Finding the biaxial strain in the (0001) plane that sets the density of Al (P6_3/mmc)

For Al (P6_3/mmc), the biaxial strain in the (0001) plane is adjusted until the density comes to 2.714 g/cm³, within 0.004 g/cm³. The density is calculated with r2SCAN in GPAW 26.7.0. Runs are available only at 0, +1, +2 and +3 %.

The first setting is 0 %. It gives 2.801 g/cm³. So far the result is too high. Because stretching a crystal usually lowers its density, the search moved to +2 %. That run gave 2.740 g/cm³. From a straight line through the last two runs, the target lies at about +2.9 %. At +3 %, the nearest setting, the result is 2.717 g/cm³. The target of 2.714 g/cm³ is reached within the tolerance. The search ends here after three runs.